# Searching crystals with the fluorite structure for a target longitudinal speed of sound

Among 12 crystals with the fluorite structure, we search for one with a longitudinal speed of sound of 3.684 km/s within 0.200 km/s. Candidates are computed one by one using MACE-MPA-0 in MACE 0.3.16.

From earlier calculations, the mean nearest-neighbour distance of every candidate is already known and is given in the following table.

| candidate | mean nearest-neighbour distance (Å) |
|---|---|
| BaF2 | 2.729 |
| AuO2 | 2.184 |
| NbH2 | 1.971 |
| PbF2 | 2.603 |
| CoSi2 | 2.329 |
| CrH2 | 1.778 |
| HfO2 | 2.197 |
| CdF2 | 2.378 |
| NiAs2 | 2.555 |
| TbH2 | 2.264 |
| SrBr2 | 3.222 |
| VH2 | 1.824 |

Guided by earlier results for crystals with the fluorite structure, in which a larger mean nearest-neighbour distance mostly accompanies a lower longitudinal speed of sound, the search picks candidates accordingly. First in line is NbH2, with a longitudinal speed of sound of 6.786 km/s. Since the value is too high, PbF2 is tried next, having a larger mean nearest-neighbour distance of 2.603 Å. It yields 3.572 km/s. With this, the crystal sought is found after two runs.